Which of 9 tin-doped crystals has a maximum gap near the Fermi level of 1.27 eV within 0.08 eV? Maximum gap near the Fermi level is calculated one candidate at a time with r2SCAN in VASP 6.6.1. Each candidate's distance to the site's neighbours is already known from earlier calculations:

```
candidate,crystal structure,defect,mean distance to neighbours (Å)
Mg2Ge,antifluorite,"Sn-doped, cell of 48 atoms",2.85
Sc4InN5,I4/m,"Sn-doped, cell of 40 atoms",2.24
BPO4,I-4,"Sn-doped, cell of 30 atoms",1.94
Ga4GeO8,C2/m,"Sn-doped, cell of 26 atoms",2.09
AlCdAsSe,R3m,"Sn-doped, cell of 28 atoms",2.72
BiSb3Br4O4,–,"Sn-doped, sheet, cell of 24 atoms",2.22
AlGa3Sb4,Pmm2,"Sn-doped, cell of 32 atoms",2.63
Na4HgP2,R-3m,"Sn-doped, cell of 28 atoms",2.66
InAlN2,P3m1,"Sn-doped, cell of 36 atoms",2.08
```

In earlier results for tin-doped crystals, distances to the site's neighbours and maximum gaps near the Fermi level mostly move in opposite directions: a larger distance to the site's neighbours usually means a smaller maximum gap near the Fermi level. This guides the choice.

1. Starting with Sn-doped Mg2Ge: maximum gap near the Fermi level 0.38 eV.
2. Since the target is undershot, the next candidate is Sn-doped Na4HgP2, whose distance to the site's neighbours is smaller at 2.66 Å, and it returns 0.49 eV.
3. Below the target, so a smaller distance to the site's neighbours is tried next. Sn-doped AlGa3Sb4, at 2.63 Å, gives 0.58 eV.
4. Since the result falls short, the next pick has a smaller distance to the site's neighbours: Sn-doped Sc4InN5 at 2.24 Å, yielding 1.27 eV.

Match found after four runs: this crystal meets 1.27 eV within tolerance.